For WMoTe2Se2 (P3m1), we search for the pressure that brings the lattice parameter c to 13.364 Å. A result within 0.009 Å counts as a match. The method is MACE-MPA-0+D3(BJ), and the program is MACE. Only the following settings are possible for the runs: 0, 0.5, 1 and 1.5 GPa.

The first run is at 1.5 GPa. It gives 13.189 Å. The value so far is too low. We know that pressure usually shortens the lattice parameters. So the next run used 0.5 GPa. It gave 13.294 Å. A linear estimate from the last two runs gives about -0.17 GPa. The closest setting we have is 0 GPa. The run there gives 13.369 Å. So the target of 13.364 Å is met within the tolerance. It took three runs.